The strain along [11-20] under uniaxial stress at which the density of Ta2Co9W (R3m) comes to 12.986 g/cm³, within 0.007 g/cm³, is sought. Calculations were performed with PBEsol in VASP 6.6.1. No settings other than -0.75, 0, +0.75 and +1.5 % were considered in the calculations.

First, a run at 0 % is performed, giving 13.078 g/cm³. The next run used +1.5 %, which gave 12.989 g/cm³. This setting was chosen on the side indicated by physics, since stretching a crystal usually lowers its density and the preceding value was too high. This value lies within the tolerance, so the search was concluded after two runs.